This search looks for the strain along [001] under uniaxial stress at which the volume per atom of NbMoO5 (Amm2) comes to 13.75 Å³, within 0.01 Å³. Each run uses PBE in CP2K. Only the values -1.5, -1, -0.5 and 0 % can be sampled in the calculations.

A first run at 0 % yields 13.82 Å³.

The last value was too high. It is known that stretching a crystal usually gives it more volume. This points to −0.5 % as the next setting. The run gave 13.79 Å³.

A linear estimate from the last two runs puts the target near −1.17 %. The closest setting is −1 %. It gives 13.75 Å³.

The result is within the tolerance, so the search stops. In total we made three runs.

Below is the full list of runs, in the order in which they were made.

```
strain (%)  volume per atom (Å³)
0                          13.82
−0.5                       13.79
−1                         13.75
```